Matching a target density in ScAlN2 (P4/nmm) by varying the biaxial strain in the (001) plane

The density of ScAlN2 (P4/nmm) is to be brought to 3.880 g/cm³, within 0.006 g/cm³. The required biaxial strain in the (001) plane is found by runs with RPBE, done in VASP. No settings other than 0, +0.8, +1.6 and +2.4 % can be used for the runs.

At 0 %, a first value of 4.002 g/cm³ is obtained.

+1.6 % is chosen next. The reason is that the current value is too high and stretching a crystal usually lowers its density. The run at +1.6 % gives 3.920 g/cm³.

The target is placed at about +2.38 % by a straight line through the last two runs. The run at +2.4 %, the nearest setting, gives 3.878 g/cm³.

This is within the tolerance, and the search ends.